The question is: what biaxial strain in its plane brings the maximum atomic spin moment of VPBr (single layer) to 0.15 μB, to within 0.01 μB? The calculations use PBEsol in GPAW. The available settings are -1, 0, +1 and +2 %. Values between them cannot be run.

We start at 0 %. The result is 0.20 μB. The value is above the target. With only one run we cannot tell which way to move, so we try +2 %. The result is 0.07 μB. A straight line through the last two runs reaches the target at about +0.8 %. The nearest available setting is +1 %, and it gives 0.15 μB. This result is within the tolerance, and the search ends after three runs.